# Finding a crystal with a chosen minimum direct gap among crystals of space group R3m

The minimum direct gap should be 2.150 eV, within 0.070 eV. Candidates: 14 crystals of space group R3m, calculated in turn with LDA in FLEUR. All geometries come from a prior relaxation with PBEsol.

Known mean atomic mass of each candidate:

| candidate | mean atomic mass (u) |
|---|---|
| TiSiC2 | 24.99 |
| MgHgTe2 | 120.02 |
| YSc2In2N5 | 47.85 |
| ZnAlInO4 | 38.74 |
| Al2SbAs | 62.66 |
| Y2ScGaN4 | 43.56 |
| InAlN2 | 42.45 |
| B2SbP | 43.59 |
| KNbO3 | 36.00 |
| Zn3CdSeS3 | 60.46 |
| MgCdTe2 | 97.98 |
| MgZnTe2 | 86.22 |
| MgGaInO4 | 38.98 |
| CdSnSe2 | 97.27 |

Earlier results for crystals of space group R3m show that those with a higher mean atomic mass mostly have a smaller minimum direct gap. This guides the choice of the next candidate.

First candidate: YSc2In2N5, minimum direct gap 1.628 eV.

Too low, so a crystal with a lower mean atomic mass is next: KNbO3 (mean atomic mass 36.00 u). It gives 2.978 eV.

Linear estimate: target near mean atomic mass 43.27 u. Y2ScGaN4, at 43.56 u, is closest among those left and gives 1.279 eV.

A linear estimate puts the target at a mean atomic mass of about 39.68 u. MgGaInO4 comes nearest with 38.98 u and yields 2.179 eV.

That is within the tolerance around the target of 2.150 eV, so this crystal is the answer. The search took four runs.